At what biaxial strain in the (0001) plane does the minimum optical phonon frequency of HfCu2P2 (P-3m1) come to 104.4 cm⁻¹, give or take 0.4 cm⁻¹? This search answers the question with PET-OMAD-S calculations run in UPET 0.3.1. Runs are available at -1.5, -1, -0.5 and 0 % and at no other settings.

The first run, at 0 %, gives 103.6 cm⁻¹.
With the starting setting at the edge of what is available and its result below the target, the search can only proceed in one direction. It moves to -0.5 %, where the calculation returns 105.7 cm⁻¹.
Since -0.5 % and 0 % are neighbours among the available settings and the target of 104.4 cm⁻¹ lies between their results, there is nothing further to try. Neither result is within the tolerance. The nearer one belongs to 0 %, at 103.6 cm⁻¹. Interpolating linearly between them, the target would be met at roughly -0.19 %.